To find the share of P replaced by As that brings the band gap of AlGa3P4 (P-43m) to 0.73 eV (within 0.06 eV), I ran a series of PBE calculations with CP2K 2026.2. The settings available are 0, 25, 75 and 100 %. No other values can be run.

I started at 0 %, which gives 1.62 eV. Too high on the first try, and that try was already at one end of the range. So the remaining candidates all lie on one side, and the next run uses 25 %, giving 1.30 eV. A linear estimate from the last two runs says about 70 %. So the next run is at 75 %, the nearest available, giving 0.75 eV. The result is within the tolerance around the target, which ends the search after three runs.